At which pressure does the lattice parameter b of VGaS4 (Cmmm) come to 8.153 Å, within 0.020 Å? This is determined below with PBEsol in VASP 6.6.1. The settings considered here are restricted to 0, 2.5, 5, 7.5 and 10 GPa.

At 0 GPa, a value of 8.285 Å is obtained. It is known that pressure usually shortens the lattice parameters. With the current value too high, the calculation was therefore repeated at 5 GPa, which yielded 8.062 Å. A linear estimate from the last two runs places the target near 3.0 GPa. The closest setting available is 2.5 GPa, and it yields 8.158 Å. This lies within the tolerance, and the search was concluded after three runs.